# Matching a set effective electron mass across crystals that contain chlorine

Candidates are calculated one after another until one has an effective electron mass of 0.32 mₑ, within 0.03 mₑ. The pool holds 11 crystals that contain chlorine. The method is r2SCAN in VASP. Earlier calculations give the band gap of each candidate. The table lists these values.

| candidate | band gap (eV) |
|---|---|
| Cs2TeI4Cl2 (I4/mmm) | 1.7 |
| CsICl2 (R-3m) | 2.6 |
| Na4Br3Cl (Pm-3m) | 5.2 |
| AlCdS2Cl (P2/m) | 1.8 |
| CsSrCl3 (cubic perovskite) | 5.7 |
| KBe2BCl2O3 (R32) | 6.4 |
| MgCl2 (Pna2_1) | 6.0 |
| AuCl (wurtzite) | 0.4 |
| BaMgCl2F2 (Cm) | 5.7 |
| Mg4AsCl5 (P-62m) | 3.2 |
| Cs2Pb2Br5Cl (Fmm2) | 2.2 |

For crystals that contain chlorine, the band gap and the effective electron mass tend to rise together. A larger band gap usually means a larger effective electron mass. The search uses this pattern. First, KBe2BCl2O3 is calculated. It gives 0.49 mₑ. This is above the target. The next candidate should have a smaller band gap. The choice is Na4Br3Cl (5.2 eV), which gives 0.35 mₑ. This is the crystal sought. The search stops after two runs.